### Search over shear strain between [110] and [001] for a chosen mean nearest-neighbour distance of MoSi2 (I4/mmm)

This search sought the shear strain between [110] and [001] giving MoSi2 (I4/mmm) a mean nearest-neighbour distance of 2.5537 Å, within 0.0010 Å. All runs used HSE12s with the unnamed plane-wave code. Runs were possible only at 0, +1.8, +3.6 and +5.4 %.

A first calculation at 0 % returned 2.5621 Å. Since the opening run sat at the edge of the available settings and came out too high, only one direction was left to search. +3.6 % followed and returned 2.5504 Å. A straight line through the last two runs reached the target at about +2.6 %. The nearest available setting, +1.8 %, gave 2.5563 Å. Results for the neighbouring settings +1.8 % and +3.6 % fell on either side of 2.5537 Å, both outside the tolerance, so no setting was found. Interpolating linearly gave about +2.6 %. The closest run was +1.8 %, with 2.5563 Å.